At which strain along [010] under uniaxial stress does the density of Cr3Se4 (C2/m) come to 5.65 g/cm³, within 0.01 g/cm³? We answer this with calculations using MS2 in VASP. Only the settings -2, -1, 0, +1 and +2 % were available for the calculations.

The search begins at 0 %, with a result of 5.71 g/cm³.
The value so far is too high. Since stretching a crystal usually lowers its density, the next setting should lie on the side that corrects this, so we try +2 %, which gives 5.65 g/cm³.
The result is within the tolerance, so the search is complete after two runs in total.